**Searching films with (100) faces for a wanted minimum direct gap**

I want to find which of 10 films with (100) faces has a minimum direct gap of 3.799 eV, within 0.100 eV. I calculate the minimum direct gap one candidate at a time with PBEsol in Quantum ESPRESSO 7.5.

Below is the mean nearest-neighbour distance of each candidate, taken from earlier calculations.

| candidate | crystal structure | film | mean nearest-neighbour distance (Å) |
|---|---|---|---|
| Hg3SeS2(100) | I-4m2 | 8.4 Å | 2.502 |
| YSc4N5(100) | C2/m | 13.9 Å | 2.139 |
| HfNbNO3(100) | P2_1 | 9.9 Å | 1.979 |
| AlInO3(100) | C2/m | 18.9 Å | 1.847 |
| BaSrTiO4(100) | I4mm | 9.8 Å | 2.125 |
| Cd3Hg2Se5(100) | I-4m2 | 6.5 Å | 2.599 |
| CaSO4(100) | Cmcm | 7.0 Å | 1.627 |
| TiSiO4(100) | Pmn2_1 | 8.4 Å | 1.731 |
| MgZnCdO3(100) | Imm2 | 10.0 Å | 1.973 |
| Ga3AsP2(100) | I-4m2 | 7.8 Å | 2.352 |

The choice is guided by earlier results for films with (100) faces, where a larger mean nearest-neighbour distance has mostly come with a smaller minimum direct gap.

1. The first run, on BaSrTiO4(100), gives 2.006 eV.
2. Too low, so I move to a smaller mean nearest-neighbour distance and pick TiSiO4(100) (1.731 Å). The result is 2.238 eV.
3. To bring the value up I go to a smaller mean nearest-neighbour distance: CaSO4(100) at 1.627 Å gives 5.819 eV.

The search did not reach 3.799 eV. Based on what I have computed and on the rule behind the search, the mean nearest-neighbour distance should be somewhere between 1.627 Å and 1.731 Å. None of the untested candidates lies in that range. My closest result is 2.238 eV, which I obtained for TiSiO4(100).